**Screening crystals of space group P4/mmm for a target density of states near the Fermi level**

The task is to identify, among 10 crystals of space group P4/mmm, one with a density of states near the Fermi level of 0.830 states/eV per atom within 0.030 states/eV per atom. Calculations with PBEsol+SOC in FLEUR are carried out for one candidate at a time. All calculations start from structures that had previously been relaxed with r2SCAN.

The known values of mean atomic mass for the candidates are collected in the table below.

| candidate | mean atomic mass (u) |
|---|---|
| TiAl3 | 32.2 |
| Zr2TiIn | 86.3 |
| Al3Co | 35.0 |
| Al2SbAs | 62.7 |
| TiTaAl6 | 48.8 |
| MgZr2Ti | 63.7 |
| In2AsP | 83.9 |
| TiAg3 | 92.9 |
| Al3Pt | 69.0 |
| Zr2TiZn | 73.9 |

Within crystals of space group P4/mmm, earlier results suggest that the density of states near the Fermi level is mostly higher where the mean atomic mass is higher. The candidates are chosen with this in mind.

The first candidate is In2AsP, whose density of states near the Fermi level comes out as 0.584 states/eV per atom. The last result is too low, so a crystal with a higher mean atomic mass was taken next: TiAg3, with a mean atomic mass of 92.9 u. It gave 0.831 states/eV per atom. As this agrees with the target of 0.830 states/eV per atom, the crystal in question is the one sought, found after two runs.